Searching among crystals of space group Pmm2 that contain phosphorus for a given bulk modulus

Our goal is a crystal with a bulk modulus of 52.7 GPa, within 0.6 GPa, among 8 crystals of space group Pmm2 that contain phosphorus. With PET-OMAD-S in UPET, we calculate one candidate at a time until we find one.

Earlier calculations already give the formation energy for each candidate, as listed in the following table.

<table>
<tr><th>candidate</th><th>formation energy (eV/atom)</th></tr>
<tr><td>NbRe2WP4</td><td>−0.52</td></tr>
<tr><td>Ga8SbAs6P</td><td>−0.29</td></tr>
<tr><td>In8SbAs6P</td><td>−0.17</td></tr>
<tr><td>Al8SbAs6P</td><td>−0.39</td></tr>
<tr><td>Al6Sb3AsP2</td><td>−0.27</td></tr>
<tr><td>In4SbAs2P</td><td>−0.15</td></tr>
<tr><td>AlIn3Sb3P</td><td>−0.09</td></tr>
<tr><td>Ga4SbAs2P</td><td>−0.27</td></tr>
</table>

Earlier results for crystals of space group Pmm2 that contain phosphorus show that those with a higher formation energy mostly have a lower bulk modulus, and we use this to guide the choice of candidates.

The first candidate is Ga8SbAs6P, and the calculation gives 62.6 GPa. The result lies above the target. Following the rule of thumb, we pick a crystal whose formation energy is higher, namely Ga4SbAs2P (−0.27 eV/atom), and obtain 62.1 GPa. Because the value is above the target, we look for a higher formation energy and take In8SbAs6P (−0.17 eV/atom). Its result is 52.4 GPa. This is the crystal we wanted, found after three runs.